The aim is to find the biaxial strain in the (001) plane at which the minimum direct gap of TeO2 (P4_12_12) reaches 3.610 eV, within 0.007 eV. Calculations with LAK in VASP 6.6.1 are used to answer this. The choice is limited to 0, +1, +2 and +3 %, because runs were possible only at these settings.

The first run, at +3 %, gives 3.474 eV. With the first run at the limit of the range and its value too low, only the settings on the far side were left to try. +1 % came next and gave 3.568 eV. From a straight line through the last two runs, the target should be reached near +0.1 %. The run at 0 %, the nearest available setting, gives 3.611 eV. This meets the target within the tolerance, which ended the search.

The following table gives every run from this section in the order of calculation.

| strain (%) | minimum direct gap (eV) |
|---|---|
| 3 | 3.474 |
| 1 | 3.568 |
| 0 | 3.611 |